Matching a wanted shear modulus within crystals of space group F-43m that contain molybdenum

Target: a shear modulus of 50.5 GPa within 3.0 GPa, among 14 crystals of space group F-43m that contain molybdenum. Each candidate is calculated in turn with PET-OMat-S in UPET 0.3.1. Earlier calculations give the following values of volume per atom for the candidates:

| candidate | volume per atom (Å³) |
|---|---|
| TiCo4Mo | 12.064 |
| AlMo4Se8 | 20.801 |
| ScTaMo4 | 17.602 |
| TiVIrMo | 14.628 |
| InMo4Se8 | 21.756 |
| TiIrWMo | 15.446 |
| TiNbAlMo | 16.544 |
| HfCo4Mo | 12.726 |
| FeMo4S8 | 18.021 |
| ZrTiIrMo | 16.650 |
| BeMoO4 | 19.999 |
| LuNbMo4 | 18.151 |
| TiAlWMo | 15.691 |
| CoCuAgMo | 13.781 |

In earlier results for crystals of space group F-43m that contain molybdenum, the shear modulus is mostly lower where the volume per atom is larger. Candidates are chosen accordingly.

The search starts with BeMoO4, whose shear modulus comes out as 28.6 GPa.

The result is too low, so FeMo4S8 follows, with a smaller volume per atom of 18.021 Å³. It yields 25.1 GPa.

With FeMo4S8, the result moves away from the target despite its volume per atom. The search proceeds. To bring the value up, TiAlWMo with a smaller volume per atom (15.691 Å³) is calculated next: 49.6 GPa.

With the result inside the tolerance of the target, this crystal is the one sought. The search took three runs.